# Tuning the band gap of LiCuCl2 (R-3m) by varying the pressure

The question is at which pressure the band gap of LiCuCl2 (R-3m) reaches 2.73 eV, within 0.04 eV. I answered it with r2SCAN calculations in the unnamed code. Only 0, 3, 6, 9 and 12 GPa are available as settings for the runs.

The first run is at 12 GPa and gives 3.24 eV. The first result, taken at the outermost setting, exceeded the target. The search can only move one way from there, so 6 GPa followed, giving 2.97 eV. Drawing a straight line through the last two results gives roughly 0.7 GPa. The next run is at 0 GPa, the nearest available setting, and gives 2.46 eV. From the last two runs, a linear estimate lands at about 3.2 GPa. At 3 GPa, the closest setting available, the result is 2.73 eV. That is within the tolerance, so the search stops here.